We look for the biaxial strain in its plane at which CaCl2 (single layer) has an ionisation energy of 9.147 eV. A deviation of up to 0.010 eV is accepted. The calculations use HSE06 in Quantum ESPRESSO 7.5. Before these calculations, the structures were relaxed with another method. That method was r2SCAN. The only settings that can be computed are -1.2, 0, +1.2 and +2.4 %.

The search starts at −1.2 %. The result is 9.209 eV. With the starting setting at the edge of what is available and its result above the target, the search can only proceed in one direction. It moves to 0 %, where the calculation returns 9.143 eV.

This is within the tolerance of the target. The search stops here. Between the runs, the value would be exactly 9.147 eV at about −0.07 %, by interpolation.